The question here is which of 10 crystals that contain molybdenum has a formation energy of −0.2725 eV/atom, within 0.0200 eV/atom. The formation energy is calculated one candidate at a time with PBEsol in the unnamed plane-wave code.

For each candidate, the mean nearest-neighbour distance is already known from previous calculations. The values are:

<table>
<tr><th>candidate</th><th>structure</th><th>mean nearest-neighbour distance (Å)</th></tr>
<tr><td>Ta2WMoC4</td><td>Pmm2</td><td>2.207</td></tr>
<tr><td>NbMo</td><td>R-3m</td><td>2.711</td></tr>
<tr><td>AlMo2B2</td><td>Cmmm</td><td>2.123</td></tr>
<tr><td>Ta3Mo2</td><td>I4/mmm</td><td>2.751</td></tr>
<tr><td>TiMo3</td><td>Pm-3n</td><td>2.568</td></tr>
<tr><td>GaMo4Se8</td><td>F-43m</td><td>2.438</td></tr>
<tr><td>Nb2CrMo3</td><td>R-3m</td><td>2.680</td></tr>
<tr><td>TiMo2SnTe8</td><td>C2/m</td><td>2.737</td></tr>
<tr><td>Co3Pd3Mo2</td><td>Pmmm</td><td>2.572</td></tr>
<tr><td>Mo2AsN</td><td>P-6m2</td><td>2.280</td></tr>
</table>

Since earlier results for crystals that contain molybdenum show that a larger mean nearest-neighbour distance mostly goes with a higher formation energy, the mean nearest-neighbour distance serves as a guide in this search.

1. The first candidate is AlMo2B2, and its formation energy comes out as −0.5005 eV/atom.
2. To bring the value up, we go to a larger mean nearest-neighbour distance. The candidate Mo2AsN, at 2.280 Å, gives −0.2611 eV/atom.

This crystal therefore meets the requirement, which completes the search.